This section looks for the share of Pd replaced by Ir that gives Pd (fcc) a shear modulus of 94.24 GPa, within 10.00 GPa. All runs use PET-OMAD-S in UPET. Calculations are available only at 0, 25, 50, 75 and 100 %.

The starting point is 100 %. There the value is 260.10 GPa. The first run used an extreme setting. Its value was too high. Only settings on one side remain. The next run uses 50 %. It gives 127.18 GPa.

The last step brought the value closer but not close enough. The search continues to 25 %. The result is 94.40 GPa. The result matches the target of 94.24 GPa within the tolerance. No further run is needed.